Finding the pressure that gives MgCN2 (R-3m) a chosen minimum optical phonon frequency

Using PBEsol in VASP 6.6.1, I searched for the pressure at which MgCN2 (R-3m) has a minimum optical phonon frequency of 305.33 cm⁻¹, with a tolerance of 2.00 cm⁻¹. For this part of the report, the only settings that could be modelled were 0, 4, 8, 12 and 16 GPa.

At 0 GPa, the first calculation gives 257.03 cm⁻¹. The first run used the setting at one end of the available range, and the value it gave was too low. This meant that only the settings on one side of it were left to try, so the next run used 8 GPa, which gave 283.92 cm⁻¹. A linear estimate from the last two runs puts the target at roughly 14.4 GPa, so the next run was at 16 GPa, the closest setting available. It gives 305.45 cm⁻¹. This is close enough to 305.33 cm⁻¹ to meet the tolerance, and so the search ended.